**Which strain along [100] under uniaxial stress gives Mg2ZnO3 (I4/mmm) the wanted transverse strain**

Question: which strain along [100] under uniaxial stress brings the transverse strain of Mg2ZnO3 (I4/mmm) to 0.221 %, within 0.040 %? Method: rigid-ion Morse in LAMMPS. Calculations can be run at -1.6, -0.8, +0.8 and +1.6 % and at no other settings.

First run: −0.385 % at +1.6 %. A value that is too low calls for a change of setting. It is known that a crystal that is stretched in one direction usually shrinks across it. This points to +0.8 %. With +0.8 %, the value is −0.196 %.

A linear estimate from the last two runs puts the target near −0.97 %. The run is made at −0.8 %, the closest available setting. The result is 0.196 %. This lies close enough to the target of 0.221 %. The search stops after three runs.